Among 17 films with (001) faces that contain molybdenum, one is sought whose surface energy lies within 0.04 J/m² of 2.46 J/m². Each candidate is calculated in turn with EAM in LAMMPS.

The mean nearest-neighbour distance of each candidate is known from earlier calculations and is listed below.

```
candidate	crystal structure	film	mean nearest-neighbour distance (Å)
W2Mo5(001)	C2/m	15.5 Å	2.69
W2Mo3(001)	C2/m	8.1 Å	2.66
TaMo2(001)	Cmcm	11.2 Å	2.74
Ta2Mo5(001)	I4/mmm	11.1 Å	2.76
WMo2(001)	I4/mmm	9.4 Å	2.74
FeMo2(001)	Fmmm	6.4 Å	2.56
W3Mo2(001)	C2/m	5.0 Å	2.70
W3Mo4(001)	C2/m	5.2 Å	2.67
W5Mo2(001)	C2/m	10.5 Å	2.69
Ta6Mo(001)	C2/m	21.7 Å	2.80
Mo(001)	bcc	7.8 Å	2.72
W4Mo3(001)	I4/mmm	11.0 Å	2.72
WMo(001)	P2_1/m	15.4 Å	2.70
Ti2Mo5(001)	C2/m	13.9 Å	2.72
Ta2Mo(001)	Fmmm	20.4 Å	2.77
WMo6(001)	C2/m	5.2 Å	2.66
TaW2Mo(001)	C2/c	9.0 Å	2.73
```

For films with (001) faces that contain molybdenum, previous results show that the surface energy is mostly lower where the mean nearest-neighbour distance is larger. The next candidate is chosen with this in mind.

The calculation of WMo(001), as first candidate, yields 3.12 J/m². This is too high, so a crystal with a larger mean nearest-neighbour distance is taken next: Ta2Mo(001), with 2.77 Å. It gives 2.13 J/m². Since the value lies below the target, Mo(001) is chosen for its smaller mean nearest-neighbour distance of 2.72 Å. Its result is 2.47 J/m². The crystal sought has thus been found, and the search is complete.